**Dependence of the mean nearest-neighbour distance of HfC (rock salt) on pressure**

The pressure at which HfC (rock salt) has a mean nearest-neighbour distance of 2.29 Å (tolerance 0.01 Å) is determined from a series of PET-MAD-S 1.6 calculations with UPET 0.3.1. Calculations are available only at 0, 4, 8 and 16 GPa.

Run 1: 0 GPa, result 2.32 Å.

It is known that pressure usually brings the atoms closer together. As the value so far is too high, the search continued with 8 GPa. The result was 2.29 Å.

This meets the target within the tolerance. No further runs were made.